Which of these 13 crystals that contain aluminium has a minimum direct gap of 3.68 eV, within 0.10 eV? To answer that, the candidates were calculated one at a time with LDA in VASP 6.6.1. For the crystal structures, a relaxation with another method, r2SCAN, was done first.

For each candidate, the mean atomic mass is already known, as listed below.

```
candidate           mean atomic mass (u)
NbAlO4 (Pbcn)                       30.6
AlGaSbAs (P3m1)                     73.3
AlGa2InP4 (R3m)                     50.6
GaAl3As4 (R3m)                      56.3
AlIn4P5 (R3m)                       64.1
TaAlO4 (Cmc2_1)                     45.3
Al3GaSb2AsP (Pm)                    62.5
Al4SbAsP2 (R3m)                     45.8
ScAl2InO6 (Cm)                      31.0
Sr2TaAlO6 (Fm-3m)                   47.9
La2Y2Al2O9 (P3m1)                   43.6
LaLuAl2O6 (P-3m1)                   46.4
HfAl2PbO6 (P4/mmm)                  53.6
```

For crystals that contain aluminium, earlier results suggest a trend: the mean atomic mass and the minimum direct gap tend to move in opposite directions, so those with a higher mean atomic mass mostly have a smaller minimum direct gap. This guides which one to pick.

For the first run I took Sr2TaAlO6, and the result is 3.55 eV. The result is below the target. I therefore moved to a crystal with a lower mean atomic mass, namely LaLuAl2O6 (46.4 u), which gives 3.64 eV. That is close enough to 3.68 eV, so the search stops with this crystal.